A search of films with (11-20) faces for a specified maximum atomic spin moment

Which of 10 films with (11-20) faces has a maximum atomic spin moment of 0.892 μB, within 0.060 μB? We calculated the maximum atomic spin moment with LDA in VASP 6.6.1, one candidate at a time. As a starting point, the table below lists the density of states near the Fermi level of each candidate as obtained in earlier calculations.

```
candidate         crystal structure                    film  DOS within 0.2 eV of the Fermi level (states/eV per atom)
CoIr(11-20)                    R-3m                   9.2 Å                                                       1.55
FeCo2Pt3(11-20)                   –  8 Å, Fe at the surface                                                       1.26
CoAg(11-20)                 WC type                   9.2 Å                                                       1.23
NiPd(11-20)                    R-3m                   5.3 Å                                                       1.76
CrCuSe2(11-20)                  R3m                   5.5 Å                                                       0.51
Co2NiPt3(11-20)                   –  8 Å, Ni at the surface                                                       1.49
Co2Pt3Ir(11-20)                   –  8 Å, Ir at the surface                                                       1.52
MnSiSb2(11-20)                 P3m1                   4.0 Å                                                       0.65
Fe3CoNiPt(11-20)               P3m1                   4.0 Å                                                       1.02
NaFeO2(11-20)                  R-3m                   4.3 Å                                                       0.48
```

Among films with (11-20) faces, a higher density of states near the Fermi level has mostly been found together with a smaller maximum atomic spin moment in earlier results, and the selection of candidates was guided accordingly.

For Co2Pt3Ir(11-20), the first candidate, the calculation yields 1.717 μB.

Since the result is too high, NiPd(11-20), whose density of states near the Fermi level is higher at 1.76 states/eV per atom, was calculated next, giving 0.882 μB.

With the tolerance met, this crystal is identified as the one sought.